Finding the biaxial strain in the (001) plane that gives NbWSi2Ge2 (C2/m) a target density

At what biaxial strain in the (001) plane does NbWSi2Ge2 (C2/m) reach a density of 8.74 g/cm³, to within 0.02 g/cm³? To find out, we run PET-MAD-S 1.6 calculations in UPET at several settings. You can choose from -1.6, -0.8, 0, +0.8 and +1.6 %. Other settings cannot be run.

At 0 %, the first calculation comes out at 8.97 g/cm³. Running +0.8 % next gives 8.86 g/cm³. This setting was chosen because the value was too high and stretching a crystal usually lowers its density. Going by a straight line through the two latest results, the target should be at roughly +1.67 %. So we take +1.6 %, the nearest available, and obtain 8.75 g/cm³. Since the value is within the tolerance, the workflow stops at this point.